Among 8 crystals that contain magnesium, one with an effective electron mass of 0.21 mₑ, within 0.01 mₑ, was sought. Candidates were calculated one after another with LDA, using VASP. Below, each candidate is listed with its band gap, taken from earlier calculations.

| candidate | structure | band gap (eV) |
|---|---|---|
| MgSiP2 | I-42d | 1.1 |
| Mg4TeSe2S | Amm2 | 1.6 |
| MgSiN2 | I-42d | 3.4 |
| MgZnSe2 | P6_3mc | 1.6 |
| Mg4TeSe3 | Cm | 1.9 |
| Li2MgSiSe3S | Cm | 2.4 |
| MgTiBi2O6 | R3 | 2.6 |
| Mg2SiO4 | P-3m1 | 4.9 |

The choice of candidates followed earlier results for crystals that contain magnesium, in which a larger band gap mostly came with a larger effective electron mass. For the first candidate, MgSiN2, the result was 0.42 mₑ. To bring the value down, MgTiBi2O6 was calculated next, its band gap being 2.6 eV and thus smaller. The result was 0.88 mₑ. For MgTiBi2O6, the result departed from the target in spite of its band gap, so the rule of thumb did not fully hold. Since the value exceeded the target, the next candidate was Mg4TeSe2S, with a smaller band gap of 1.6 eV. Its result was 0.20 mₑ. This crystal matched the target of 0.21 mₑ, and the search was ended after three runs.